Among 11 crystals of space group Pm that contain tellurium, which has a mean nearest-neighbour distance of 2.6582 Å, within 0.0200 Å? To find out, we calculated the mean nearest-neighbour distance of one candidate at a time with MACE-MPA-0+D3(BJ) in MACE.

The table below lists the mean atomic mass of each candidate, which is already known.

```
candidate       mean atomic mass (u)
InBi2SbTe6                     142.0
Cd2Hg6Te6SeS                   144.1
Sb2Te2Se                       115.5
Hf2TeSe3                       120.2
BiSb3Te6                       134.0
Al2Ga6Te3Se3S2                  72.3
In4Te2SeS                      103.2
BiSb3Te2Se4                    114.5
BiSbTe2Se                      133.0
Zn3BeCd4Te8                    104.7
Cd8TeSe3S4                      87.0
```

The choice is guided by earlier results for crystals of space group Pm that contain tellurium: those with a higher mean atomic mass mostly also have a larger mean nearest-neighbour distance. The first candidate is Cd8TeSe3S4, whose mean nearest-neighbour distance comes out as 2.5850 Å. This is too low, so the next candidate should have a higher mean atomic mass. We chose In4Te2SeS, with a mean atomic mass of 103.2 u, which gives 2.6641 Å. This crystal is the one we were looking for, and the search ends here.